We search 10 crystals that contain germanium for a longitudinal speed of sound of 4.56 km/s, within 0.10 km/s, calculating one candidate at a time with PET-OMat-S in UPET 0.3.1. Earlier calculations give the volume per atom of each candidate:

| candidate | structure | volume per atom (Å³) |
|---|---|---|
| MgGePb2N4 | Aem2 | 15.72 |
| Si3Ge2SnN8 | Pm | 12.16 |
| MnFe2Ge | Heusler | 11.46 |
| TiSi3Ge4 | P-43m | 23.15 |
| Ru4Ge3Pb | R3 | 15.87 |
| Al3Mo3Si2Ge | C2 | 14.66 |
| Si2GeC | P-4m2 | 15.35 |
| Co3W3Si2GeSn | Pm | 14.79 |
| Mg2GeSnN4 | Pc | 13.20 |
| NiPdSiGe | Pmn2_1 | 14.41 |

The choice of candidate follows a pattern seen earlier for crystals that contain germanium. Where the volume per atom is larger, the longitudinal speed of sound is mostly lower. The first candidate is Mg2GeSnN4, with a longitudinal speed of sound of 6.95 km/s. To lower the result, we choose Ru4Ge3Pb, whose volume per atom of 15.87 Å³ is larger. The calculation gives 4.56 km/s. With a value this close to the target of 4.56 km/s, this crystal is the answer, found after two runs.